Density of SiO2 (P3_221) as a function of biaxial strain in the (0001) plane

The question is which biaxial strain in the (0001) plane brings the density of SiO2 (P3_221) to 2.56 g/cm³, with a tolerance of 0.01 g/cm³. It is answered with PBEsol calculations in VASP. Only the following settings can be computed: -2.4, -1.2, 0, +1.2 and +2.4 %.

At +2.4 %, the first calculation gives 2.47 g/cm³. The last result is too low. Given that stretching a crystal usually lowers its density, the search moves to 0 %. This setting yields 2.58 g/cm³. Since the results at 0 % and +2.4 % bracket the target, +1.2 % is chosen next and gives 2.52 g/cm³. Between 0 % and +1.2 % no further setting is available, and the target of 2.56 g/cm³ falls between their results. Neither is close enough. 0 % comes nearest with 2.58 g/cm³. A linear estimate puts the target at roughly +0.4 %.